Among 10 crystals of space group Cmcm, one with a density of 4.612 g/cm³ is sought. The tolerance is 0.300 g/cm³. Candidates are calculated one after the other with r2SCAN in GPAW. Known values of the mean atomic mass for the candidates are these.

| candidate | mean atomic mass (u) |
|---|---|
| Si | 28 |
| AlIn3Te4 | 110 |
| VFeO4 | 28 |
| Pd3Mo2 | 102 |
| CaSi | 34 |
| VB | 31 |
| AuI | 162 |
| ZrNi | 75 |
| Cu2AgBr3 | 79 |
| AlMoB | 45 |

The candidates are crystals of space group Cmcm. For such crystals of space group Cmcm, earlier results link a higher mean atomic mass with a higher density in most cases. The choice relies on this link.

First candidate: Pd3Mo2. The calculation gives 11.293 g/cm³.

The result is above the target. So a crystal with a lower mean atomic mass comes next: Si, at 28 u. It yields 2.143 g/cm³.

Drawn straight through the last two results, the line meets the target near 48 u in mean atomic mass. AlMoB comes nearest of the rest, at 45 u. The value is 6.396 g/cm³.

Linear estimate: the target lies at a mean atomic mass of about 38 u. Among those left, CaSi is closest, with 34 u. It gives 2.377 g/cm³.

The search ends without a match. The results so far and the search rule put the wanted mean atomic mass between 34 u and 45 u. No untried candidate falls in that range. The closest result came from AlMoB, at 6.396 g/cm³. The search took four runs.